The aim is to find, among 9 crystals that contain silver, one with a longitudinal speed of sound of 5.294 km/s, within 0.080 km/s. We calculate the longitudinal speed of sound for one candidate at a time with PET-OMat-S in UPET.

Earlier calculations have already provided the volume per atom for all candidates. They are:

```
candidate          volume per atom (Å³)
InAgSe2 (Amm2)                   29.291
CoAgAu2 (C2/m)                   16.434
ThAg2 (P6/mmm)                   23.229
Co5Ag6Ir (P3m1)                  14.717
Co9Ag (Amm2)                     11.544
NiAgAu4Sn6 (P3m1)                22.679
AlAg7 (Fm-3m)                    17.480
Co2Ni2Ag (R-3m)                  12.317
Ag2SnPbS4 (C2/m)                 21.514
```

The choice is guided by earlier results for crystals that contain silver, where the longitudinal speed of sound is mostly lower when the volume per atom is larger. We start with CoAgAu2, which gives 3.288 km/s. Too low. We move to a smaller volume per atom and try Co9Ag (11.544 Å³), which gives 5.349 km/s. So this is the crystal we were looking for.